The task is to find a crystal with a volume per atom of 14.33 Å³, within 0.40 Å³. There are 11 crystals that contain aluminium to choose from. We calculate them one by one with PBE in VASP.

The table gives the known mean atomic mass of each candidate.

```
candidate,structure,mean atomic mass (u)
AlBi3O6,R3,75
AlH2F,P4/mmm,12
AlGaIn6Te8,Amm2,113
MgAlInO4,R3m,33
Al3Ga4P7,R3m,41
Al2RuBiO6,R3,46
LaY2Al3O9,P-3m1,36
Al5GaN6,R32,24
Al3GaP2N6,P3m1,25
Al2CoPd4,Pnma,77
Sc4AlN5,R-3m,28
```

Earlier results hold a useful hint for crystals that contain aluminium. Those with a higher mean atomic mass tend to have a larger volume per atom. So the mean atomic mass guides the search.

We begin with Al2RuBiO6 and obtain 10.81 Å³.

This lies below the target. So we move to a higher mean atomic mass. AlBi3O6 has 75 u and gives 14.63 Å³.

The result is close enough to 14.33 Å³, and the search stops here.